**NbN (rock salt): the pressure required for a given density**

For NbN (rock salt), the pressure was sought at which the density equals 8.186 g/cm³, within 0.010 g/cm³. The answer was obtained from r2SCAN calculations in VASP. Calculations are restricted to the settings 0, 2.5, 5, 7.5 and 10 GPa, and no others can be run.

A first run was made at 7.5 GPa and gave 8.247 g/cm³. Because the result so far was too high and pressure raises the density, 5 GPa was chosen next. It gave 8.187 g/cm³. The target of 8.186 g/cm³ is met within the tolerance, so no further runs were needed.